The question is which of 13 crystals that contain germanium reaches a basal-plane lattice thermal conductivity at 300 K of 67.50 W/(m K), within 3.00 W/(m K). I compute the candidates one by one with PBEsol in the unnamed code. Each candidate's mean atomic mass is known beforehand and appears below.

```json
[
  {"candidate": "Mg3ZnGe2O8", "structure": "R-3m", "mean atomic mass (u)": 29.4},
  {"candidate": "Si5Ge", "structure": "P3m1", "mean atomic mass (u)": 35.5},
  {"candidate": "CuGeAsS", "structure": "R3m", "mean atomic mass (u)": 60.8},
  {"candidate": "GeO2", "structure": "rutile", "mean atomic mass (u)": 34.9},
  {"candidate": "Ge11Sn3", "structure": "R3m", "mean atomic mass (u)": 82.5},
  {"candidate": "Zr2SiGeO8", "structure": "I-4", "mean atomic mass (u)": 34.3},
  {"candidate": "Hg2GeSnAs4", "structure": "I-4", "mean atomic mass (u)": 111.5},
  {"candidate": "HfGe2N4", "structure": "R3m", "mean atomic mass (u)": 54.3},
  {"candidate": "Cu2HgGeTe4", "structure": "I-42m", "mean atomic mass (u)": 113.8},
  {"candidate": "Si11Ge", "structure": "P3m1", "mean atomic mass (u)": 31.8},
  {"candidate": "Si7Ge5", "structure": "P3m1", "mean atomic mass (u)": 46.6},
  {"candidate": "HfTiGe2O8", "structure": "I-4", "mean atomic mass (u)": 41.6},
  {"candidate": "HfGeO4", "structure": "I4_1/a", "mean atomic mass (u)": 52.5}
]
```

For crystals that contain germanium, a higher mean atomic mass has mostly gone with a lower basal-plane lattice thermal conductivity at 300 K in earlier results, and this guided my choice.

1. For Hg2GeSnAs4, the first candidate, I get 1.45 W/(m K).
2. Too low, so next comes Si11Ge with a lower mean atomic mass of 31.8 u, giving 69.60 W/(m K).

This is the crystal I was looking for.